The question was which of 10 films that contain zinc had an electron affinity of 3.080 eV, within 0.040 eV. The electron affinity was calculated for one candidate at a time with HSE06 in VASP. Relaxation of the crystal structures had been carried out beforehand with PBE. The band gap of each candidate was already known from earlier calculations and is listed below.

| candidate | crystal structure | film | band gap (eV) |
|---|---|---|---|
| Zn2CdS3(100) | I-4m2 | 7.9 Å | 3.04 |
| MgZn2CdO4(010) | Amm2 | 8.0 Å | 0.62 |
| Zn3Te2S(100) | I-4m2 | 6.3 Å | 2.30 |
| ZnS(11-20) | R3m | 5.8 Å | 3.81 |
| ZnGeP2(110) | I-42d | 3.9 Å | 2.04 |
| ZnAlInS4(11-20) | R3m | 4.0 Å | 2.70 |
| Zn3TeSeS(11-20) | P3m1 | 8.2 Å | 2.73 |
| Zn2Hg2TeSe2S(11-20) | R3m | 10.7 Å | 1.59 |
| Mg5Zn2O7(110) | – | 10 Å, Zn at the surface | 2.65 |
| ZnHgSeS(11-20) | P3m1 | 8.3 Å | 2.24 |

For films that contain zinc, a larger band gap had mostly coincided with a smaller electron affinity in earlier results, so candidates were selected with this in mind.

For the first candidate, Mg5Zn2O7(110), the calculation gave an electron affinity of 4.061 eV. To bring the value down, the search moved to a larger band gap: ZnS(11-20), with 3.81 eV, gave 3.081 eV. It was thus the crystal the search had aimed at, and no further candidates were examined.